### Finding the thickness of a film with (111) faces that gives Fe3Pt (Cu3Au type) the wanted net spin moment per atom

Problem: at which thickness of a film with (111) faces does the net spin moment per atom of Fe3Pt (Cu3Au type) reach 2.324 μB, to within 0.001 μB? We answer this with r2SCAN calculations in the unnamed code. Each crystal structure was first relaxed with PBEsol, and the calculations started from these geometries. Keep in mind that calculations are available only at 4.2, 6.4, 8.5 and 10.6 Å, so the answer has to be one of these settings.

The first run, at 4.2 Å, gives 2.450 μB. Result of the first run, at an extreme setting: too high. Settings on one side are therefore excluded, and 6.4 Å is run next. It gives 2.324 μB. That is close enough to the target of 2.324 μB, and the search ends after two runs.